**Finding the pressure that gives TiSi2 (Fddd) a wanted lattice parameter c**

Using PET-OMAD-S in UPET, we look for the pressure at which the lattice parameter c of TiSi2 (Fddd) comes to 8.4473 Å, with a tolerance of 0.0070 Å. Only the settings 0, 4, 8 and 12 GPa are open to us for calculations.

The first run, at 8 GPa, gives 8.3990 Å.

The current value is too low, and pressure usually shortens the lattice parameters. The next setting is therefore 4 GPa. It returns 8.4483 Å.

This lies within the tolerance of the target, so the search ends after two runs.